Target: a density of states near the Fermi level of 0.643 states/eV per atom for AlCo (CsCl type), within 0.020 states/eV per atom. To get there, the thickness of a film with (110) faces is changed and each run is calculated in FLEUR with PBEsol. Relaxation of the structures was done separately, with PBE, before the runs listed here. We can set up runs at 6, 8.1, 10.1 and 12.1 Å and at no other setting.

Run 1, at 12.1 Å, yields 0.542 states/eV per atom. Too low on the first run, which already used an extreme setting. The remaining choices all lie on one side. Trying 8.1 Å: 0.757 states/eV per atom. With the target bracketed by 8.1 Å and 12.1 Å, 10.1 Å is tried and gives 0.630 states/eV per atom. Close enough to 0.643 states/eV per atom. Stopped after three runs.

The table gives every run from this search, in order of execution.

| thickness (Å) | DOS within 0.2 eV of the Fermi level (states/eV per atom) |
|---|---|
| 12.1 | 0.542 |
| 8.1 | 0.757 |
| 10.1 | 0.630 |